### Adjusting biaxial strain in the (0001) plane to obtain a given density of states near the Fermi level for VSeS (P-6m2)

Using PySCF with LDA, I determine at which biaxial strain in the (0001) plane the density of states near the Fermi level of VSeS (P-6m2) is 0.89 states/eV per atom, to within 0.02 states/eV per atom. For the structures, I used those obtained earlier by relaxation with PBE+D3(BJ). My calculations are restricted to the settings -2, -1, 0, +1 and +2 %, so I cannot evaluate any value in between.

I start at −2 %. The result is 0.95 states/eV per atom.

The first run, at the extreme end of the available settings, gave a result that was too high, so only the settings on one side of it remain. I continue with −1 %, which gives 0.85 states/eV per atom. No available setting meets the tolerance. The target of 0.89 states/eV per atom lies between the results for −2 % and −1 %, which are neighbouring settings, but neither result is close enough. The closer of the two is −1 %, at 0.85 states/eV per atom. A straight line between the two results reaches 0.89 states/eV per atom at about −1.4 %.